The pressure at which NaAuRe2O8 (I-4) has a band gap of 1.001 eV (tolerance 0.010 eV) is determined from a series of PBEsol calculations with the unnamed code. Calculations are available only at 0, 1.5, 3, 4.5 and 6 GPa.

Run 1: 0 GPa, result 1.238 eV.

The value from the first run, taken at the outermost setting, was too high. This left one side of the range open, and 3 GPa was tried next, with the result 1.103 eV.

Right direction, insufficient step. Continuing to 4.5 GPa gives 1.050 eV.

The straight line through the previous two results meets the target at roughly 5.9 GPa, so the next run is at 6 GPa, the closest setting available. It gives 1.002 eV.

This meets the target within the tolerance. No further runs were made.